Finding a target transverse speed of sound among crystals with the zinc-blende structure

The question is which of 11 crystals with the zinc-blende structure has a transverse speed of sound of 2.549 km/s, within 0.200 km/s. We calculate the transverse speed of sound one candidate at a time with PET-OMAD-S+D3(BJ) in UPET. Earlier calculations give the following volume per atom for each candidate.

```
candidate  volume per atom (Å³)
GaP                       19.55
CdS                       24.03
GaSb                      27.49
AlN                       10.31
InSb                      33.34
AlSb                      28.20
BP                        11.28
CuCl                      17.86
InN                       15.24
BN                         5.79
CuBr                      21.02
```

Within crystals with the zinc-blende structure, the transverse speed of sound is mostly lower when the volume per atom is larger, based on earlier results. We lean on that here. The first candidate is InSb, and its transverse speed of sound comes out at 1.866 km/s. That is too low, so we move to a crystal with a smaller volume per atom: AlSb, at 28.20 Å³. It gives 2.629 km/s. So this is the one, and the search ends here.